Question: for which share of Se replaced by S is the density of Sb2TeSe2 (R3m) equal to 5.74 g/cm³, within 0.04 g/cm³? I settle it with calculations at the PBE+D3(BJ) level in VASP 6.6.1. For the calculations, I am limited to 0, 25, 50, 75 and 100 %.

My first calculation is at 50 %, and the result is 5.95 g/cm³. Too high. I need a second run to see which way to move, and at 100 % I obtain 5.58 g/cm³.

I draw a straight line through the last two results. It meets the target near 78 %, so I run at 75 %, the closest setting, and get 5.76 g/cm³. That is close enough to the target of 5.74 g/cm³, and I stop.